The question was which of 11 crystals that contain indium had a minimum direct gap of 4.5 eV, within 0.2 eV. The minimum direct gap was calculated with HSE06@PBE in GPAW 26.7.0, one candidate at a time. The calculations started from structures that had already been relaxed with r2SCAN. The table below lists the mean atomic mass of the candidates, which was known before the search began.

| candidate | structure | mean atomic mass (u) |
|---|---|---|
| AlIn2N3 | P3m1 | 49.8 |
| Na3InF6 | Fm-3m | 29.8 |
| CsInMo2O8 | P-3m1 | 47.3 |
| InAgS2 | I4/mcm | 71.7 |
| Al3Ga2InP6 | P31m | 43.4 |
| YAlGaInO6 | R3 | 39.6 |
| InAlN2 | P-6m2 | 42.5 |
| AlGaIn2As4 | Cm | 78.3 |
| AlIn4As4P | Cm | 81.7 |
| Ga4InP5 | Cm | 54.9 |
| Sr2TaInO6 | P2_1/c | 56.7 |

Earlier results for crystals that contain indium had shown that those with a higher mean atomic mass mostly had a smaller minimum direct gap, and this guided the choice.

1. The first crystal calculated was Ga4InP5. Its minimum direct gap came out at 2.3 eV.
2. As the value was below the target, YAlGaInO6 was calculated next, having a lower mean atomic mass, 39.6 u. It gave 4.6 eV.

This result met the target of 4.5 eV within the tolerance, so the crystal sought had been identified after two runs.